The task is to pick from 10 crystals of two elements the one whose shear modulus is 39.5 GPa, to within 4.0 GPa. Each candidate in turn is calculated with PBEsol, using SIESTA.

The table below shows the formation energy of each candidate, as found in earlier calculations.

```
candidate   structure  formation energy (eV/atom)
NaTl3      Cu3Au type                      -0.085
NbP           WC type                      -1.098
NaN3             R-3m                      -0.298
SrSi2            R-3m                      -0.412
TiAl3          I4/mmm                      -0.410
TiSi             Pnma                      -0.859
SnP              I4mm                      -0.064
WSi2           I4/mmm                      -0.451
TaP         rock salt                      -0.512
TiZn3      Cu3Au type                      -0.199
```

Earlier results on crystals of two elements show formation energy and shear modulus moving in opposite directions in most cases. So a higher formation energy points to a lower shear modulus. The first calculation, for WSi2, gives a shear modulus of 197.6 GPa. This lies above the target. We move to a higher formation energy and pick SnP (-0.064 eV/atom). It gives 37.6 GPa. That matches the target of 39.5 GPa. The search ends here.